**The electron affinity of films that contain aluminium: locating a target value**

We have 8 films that contain aluminium. We look for one with an electron affinity of 1.79 eV, within 0.07 eV. Each candidate is calculated separately with PBE, using ABINIT 10.8.3. Structure relaxation was done earlier, with PBEsol. Earlier calculations give the band gap of each candidate. They are listed below.

```
candidate       crystal structure                    film  band gap (eV)
Al2Si2O7(001)                C2/c                  13.2 Å          4.814
Sc5AlN6(10-10)               P31m                   5.4 Å          0.928
Al3InO6(0001)                   –  9 Å, In at the surface          2.111
AlGa2P3(11-20)               P3m1                   3.9 Å          1.953
AlH3(010)                    Pnnm                   3.7 Å          3.243
Al2O3(0001)                     –  9 Å, Al at the surface          4.887
AlP(110)              zinc blende                   9.7 Å          0.990
AlN(110)              zinc blende                  13.9 Å          2.715
```

Earlier results for films that contain aluminium show that those with a larger band gap mostly have a smaller electron affinity. We use this to choose the next candidate.

1. First we calculate Al3InO6(0001). This gives 2.41 eV.
2. This is too high. So we pick a crystal with a larger band gap: AlH3(010), with 3.243 eV. It gives 2.94 eV.
3. The value for AlH3(010) went away from the target. The band gap is clearly not the only factor. The search continues. We are too high. A crystal with a larger band gap should help. Al2O3(0001) has 4.887 eV and gives 1.76 eV.

This matches the target of 1.79 eV, so this crystal is the answer.